# Tuning the mean nearest-neighbour distance of Al5As3P2 (R3m) by biaxial strain in the (0001) plane

We look for the biaxial strain in the (0001) plane at which the mean nearest-neighbour distance of Al5As3P2 (R3m) reaches 2.4269 Å, within 0.0010 Å, using PBE in VASP. The available settings are -1, -0.5, 0, +0.5 and +1 %, and runs are limited to these.

First, at 0 %: 2.4219 Å.

So far the result is too low. Given that stretching a crystal usually moves its atoms apart, +0.5 % is the natural next step, and it gives 2.4267 Å. That is close enough to the target of 2.4269 Å, and the search stops here.